Using PBEsol calculations in VASP, one crystal at a time, we look among 15 crystals of space group Cm that contain sulfur for a formation energy of -0.4753 eV/atom, within 0.0300 eV/atom. Before any calculation, the mean atomic mass of all candidates is known. It is listed below.

```
candidate       mean atomic mass (u)
Mg3Zn6Cd3Se8S4                 65.10
Mg3Cd3Se2S4                    58.03
Na2HgSnSe3S                    79.28
Cd5SeS4                        76.93
Al3GaS6                        34.30
Na2ZnSnSe3S                    62.38
Zn2CdHgS4                      71.50
Zn3Ga3SbAs2S3                  64.42
Ge3Te2S                        84.19
Mg5SeS4                        32.87
Zn5CdTe2S4                     68.56
Ge4Te2SeS                      82.09
Hg6TeSe2S3                    132.11
Cd3Hg2Te4S                    128.09
ZnCd3Te2SeS                    96.11
```

Earlier results give a useful hint here. For crystals of space group Cm that contain sulfur, a higher mean atomic mass mostly goes together with a higher formation energy, so we can use the mean atomic mass of each candidate to guide the choice. The first candidate is Mg3Zn6Cd3Se8S4, and its formation energy comes out as -0.7956 eV/atom. We are below the target and therefore move to a higher mean atomic mass. For ZnCd3Te2SeS, at 96.11 u, we find -0.4684 eV/atom. So the answer is ZnCd3Te2SeS, with -0.4684 eV/atom, found after two runs.